Using VASP at the PW91 level, we searched for the biaxial strain in the (110) plane giving Na2S (antifluorite) a band gap of 2.43 eV, within 0.02 eV. The settings open to us are limited to -3, -1.5, 0, +1.5 and +3 %.

A first calculation at 0 % yields 2.47 eV. That is too high, and one run does not show which way to go, so we tried +1.5 % next, which gives 2.36 eV. 2.43 eV falls between the results for 0 % and +1.5 %, two adjacent settings, but neither result is within the tolerance, so no setting qualifies. The best is 0 %, with 2.47 eV. A straight line between them meets the target at roughly +0.5 %.